Search for a prescribed ionisation energy among films with (0001) faces

This search identifies, among 11 films with (0001) faces, a crystal whose ionisation energy equals 5.592 eV within 0.100 eV, calculating one candidate at a time (PBEsol, VASP). The band gap of each candidate is known from earlier calculations, as listed below.

```
candidate	crystal structure	film	band gap (eV)
LiNbO3(0001)	R-3	9.5 Å	4.036
In2O3(0001)	R-3c	4.9 Å	1.209
Lu2O3(0001)	P-3m1	17.2 Å	3.615
Mg2Pt3O8(0001)	R-3m	9.7 Å	1.710
Y2Al8O15(0001)	–	11 Å, Y at the surface	0.678
TiZnO3(0001)	R-3	4.6 Å	2.771
YbMg2Sb2(0001)	P-3m1	22.2 Å	0.897
MgTiO3(0001)	R-3	18.5 Å	3.546
AlCoO3(0001)	R-3	8.6 Å	1.191
CO2(0001)	P3_221	7.7 Å	5.297
Ge15As2N18(0001)	–	8 Å, As at the surface	0.924
```

For films with (0001) faces, earlier results link a larger band gap mostly to a higher ionisation energy. This guides the selection. The calculation begins with TiZnO3(0001) and yields 6.031 eV. To lower the result, the next candidate has a smaller band gap: Mg2Pt3O8(0001) at 1.710 eV, yielding 7.063 eV. The result of Mg2Pt3O8(0001) moved away from the target, against the rule of thumb, so the band gap is not all that counts. The search continues. To lower the result, the next candidate has a smaller band gap: Y2Al8O15(0001) at 0.678 eV, yielding 1.756 eV. Linear estimation suggests a band gap of about 1.424 eV. Among those left, In2O3(0001) (1.209 eV) is closest, with a result of 5.654 eV. This is the crystal sought, found after four runs.